For FeCu3 (P4/mmm), we seek the biaxial strain in the (001) plane that yields a density of states near the Fermi level of 0.99 states/eV per atom to within 0.01 states/eV per atom, by means of PBEsol calculations in the unnamed plane-wave code. The search is restricted to the discrete settings -1.2, 0, +1.2 and +2.4 %.

At 0 %, the first run returns 1.02 states/eV per atom.
The value so far is above the target. To establish the direction of change, a second run is made at +1.2 %, returning 1.05 states/eV per atom.
From a linear estimate through the last two points, the target should lie at roughly -1.2 %. At -1.2 %, the closest available setting, we obtain 0.99 states/eV per atom.
This value meets the target within the tolerance, and no further calculations are required.